# Finding a crystal with a given minimum direct gap among crystals that contain copper

Using VASP 6.6.1 with G0W0@PBE, the minimum direct gap was computed candidate by candidate to find which of 12 crystals that contain copper comes to 2.236 eV within 0.080 eV. Structural relaxation had been carried out separately with PBEsol, prior to the calculations reported here. For each candidate, the known mean atomic mass is given in the following table.

| candidate | mean atomic mass (u) |
|---|---|
| ScCuS2 (P3m1) | 43.16 |
| NbCu3S4 (P-43m) | 51.47 |
| AlGaCu2O4 (C2/m) | 35.97 |
| CuCl (wurtzite) | 49.50 |
| CuAgB2H8 (P3m1) | 16.76 |
| TaCu3Se3S (R3m) | 80.07 |
| CuCSN (R3m) | 30.41 |
| CuPN2 (I-42d) | 30.63 |
| Al2Cu2SeS3 (C2) | 44.53 |
| KNa2CuO2 (I4mm) | 30.10 |
| Li2CuBr3 (P-3m1) | 52.86 |
| Cu2BrCl (P3m1) | 60.61 |

Since, for crystals that contain copper, a higher mean atomic mass has mostly been found together with a smaller minimum direct gap, this trend served as a guide for the choice.

Calculation starts with CuCl, which gives 1.651 eV. Below target. Next is CuPN2, chosen for its lower mean atomic mass (30.63 u), with the result 2.843 eV. From a straight line through the two most recent results, the target corresponds to a mean atomic mass of roughly 40.24 u. The nearest remaining candidate, ScCuS2 (43.16 u), gives 2.594 eV. The value lies above the target. The search therefore moves to Al2Cu2SeS3, whose mean atomic mass of 44.53 u is higher, and obtains 2.280 eV. The search thus ends with this crystal, which meets the target within the tolerance.